The question taken up next concerns VSi2 (P6_422): which thickness of a film with (0001) faces gives it a work function of 4.41 eV, to within 0.01 eV? It is settled by calculations with PBEsol in Quantum ESPRESSO 7.5. Calculations are available at 4.2, 6.3, 8.4 and 10.6 Å and at no other settings.

We begin at 8.4 Å, where the calculation yields 4.20 eV. This is too low. Since a single run does not show in which direction to move, a second run is made at 4.2 Å. It gives 4.41 eV. With this result inside the tolerance, the search stops here, having taken two runs.